At which biaxial strain in the (001) plane does the density of Hf3PbO8 (Immm) come to 9.519 g/cm³, within 0.020 g/cm³? This was determined from rev-vdW-DF2 calculations in CP2K. Within this study, runs can be made at -3, -2, -1 and 0 % and at no other setting.

We started at 0 %, which gives 9.366 g/cm³. At this stage the result was too low. It is known that stretching a crystal usually lowers its density, so -1 % was chosen next, giving 9.522 g/cm³. This lies within the tolerance, and the search for 9.519 g/cm³ ended after two runs.